Using GPAW 26.7.0 with HSE06@PBE, we search for the biaxial strain in the (010) plane at which In2SiGeO7 (Cm) reaches a minimum direct gap of 4.447 eV, within 0.010 eV. Before these calculations, the structures had been relaxed with another method, PBEsol. Calculations are available only at the following settings: -2, -1, 0, +1 and +2 %.

Our starting point is 0 %, which gives 4.296 eV. This is too low, and a single run does not show which way to go. So a second run is made at +2 %. It gives 4.149 eV. From a straight line through the two most recent results, the target lies at about -2.1 %. So the next run is at -2 %, the nearest available setting. It gives 4.440 eV. The result lies within the tolerance, so no further runs are needed.